We look for the pressure that gives AlB5N6 (R3) a lattice parameter c of 12.94 Å, within 0.01 Å. Each run is a CHGNet 0.3.0 calculation in the chgnet package. Only the settings 0, 2, 4 and 6 GPa can be used for the runs.

First we calculate at 4 GPa. This gives 12.90 Å.

With 2 GPa we get 12.94 Å. We chose this setting because the last value was too low and pressure usually shortens the lattice parameters.

The result is within the tolerance. The search is done.